Sought: the biaxial strain in the (001) plane that brings the band gap of Rb2PdF6 (Fm-3m) to 2.138 eV, within 0.005 eV. Each run uses PBEsol+SOC in GPAW. The structures used here had earlier been relaxed with PBEsol. Only the settings -3, -2, -1 and 0 % are available for calculation, and no values in between can be run.

A first run at −3 % yields 2.069 eV. The search began at the limit of the available settings, and the result there was too low. With only one direction left open, the next run took −2 % and returned 2.105 eV. The last two runs, joined by a straight line, point to about −1.1 %. At −1 %, the nearest available setting, the result is 2.136 eV. This is within the tolerance. The search is complete after three runs.